The question is which strain along [0001] under uniaxial stress gives GaP (wurtzite) a band gap of 1.05 eV, within a tolerance of 0.01 eV. Each step is a calculation with PBEsol, carried out in VASP. Runs are available at -2.4, -1.6, -0.8 and 0 % and at no other settings.

To begin with, a run at 0 % gives 1.30 eV. The search began at the edge of the range, where the result turned out too high. That narrowed the options to settings on one side only, and the following run, with -0.8 %, gives 1.22 eV.

Fitting a straight line to the last two points puts the target near -2.50 %. At -2.4 %, the nearest setting available, the result is 1.05 eV. The result sits close enough to the target to count as a hit, and the search finishes after three runs.

Here is the full set of runs, in the order in which they were performed.

```
strain (%)  band gap (eV)
0                    1.30
-0.8                 1.22
-2.4                 1.05
```